**Finding the biaxial strain in the (110) plane that gives SiC (zinc blende) a chosen band gap**

The task is to find the biaxial strain in the (110) plane at which SiC (zinc blende) has a band gap of 2.10 eV, give or take 0.01 eV. We use HSE06@PBE in GPAW and try one setting after another. It is important to know that the atomic positions and cell shapes came from an earlier relaxation with PBEsol. Only 0, +1, +2 and +3 % are available as settings for the runs, and any answer must be chosen from among them.

To get started, we calculate at +1 % and obtain 2.18 eV. This is too high, but from a single run we cannot yet tell which way to go, so we make a second run at +2 %. It gives 2.10 eV. This is close enough to 2.10 eV to count as a match, so no further runs are needed. In total we made two runs.